### Crystals that contain oxygen: picking a crystal with the desired volume per atom

The task is to find, among 13 crystals that contain oxygen, one whose volume per atom is 20.8 Å³ within 0.2 Å³. The volume per atom comes from PBEsol+D3 calculations in GPAW 26.7.0, run for one candidate at a time.

Every candidate has a known mean atomic mass, shown in the following table.

| candidate | structure | mean atomic mass (u) |
|---|---|---|
| ZnO | wurtzite | 40.7 |
| BiO | R3m | 112.5 |
| SiO2 | P6_422 | 20.0 |
| SrNbO3 | cubic perovskite | 45.7 |
| BaPbO3 | cubic perovskite | 78.5 |
| TiO | WC type | 31.9 |
| PbZrO3 | cubic perovskite | 69.3 |
| Ti2O | CdI2 type | 37.2 |
| BaTaO3 | cubic perovskite | 73.3 |
| CuO | Cccm | 39.8 |
| HfPbO3 | cubic perovskite | 86.7 |
| TiO | Pm-3m | 31.9 |
| KAlO3 | cubic perovskite | 22.8 |

In earlier results for crystals that contain oxygen, the mean atomic mass and the volume per atom mostly rise together. A higher mean atomic mass therefore points to a larger volume per atom, and that guides the choice. For SrNbO3, the first candidate, the result is 12.8 Å³. To bring the value up, the next candidate has a higher mean atomic mass: HfPbO3 (86.7 u). The result is 13.9 Å³. The last result lies below the target. Going to a higher mean atomic mass, the choice is BiO with 112.5 u, giving 20.7 Å³. That result is within the tolerance of the target, so this is the crystal the search was after.